Question: at which pressure does Sr2HfTiO6 (P4/mmm) reach a band gap of 1.81 eV, to within 0.01 eV? The answer comes from PBE calculations run in VASP 6.6.1. We only have calculations at 0, 1.5, 3, 4.5 and 6 GPa, so those are the settings to choose from.

A first calculation at 0 GPa comes out at 1.79 eV. At the end of the range, the first run gave a value that is too low. That leaves settings on one side only. Next is 1.5 GPa, which gives 1.81 eV. That is within the tolerance, so the search stops here.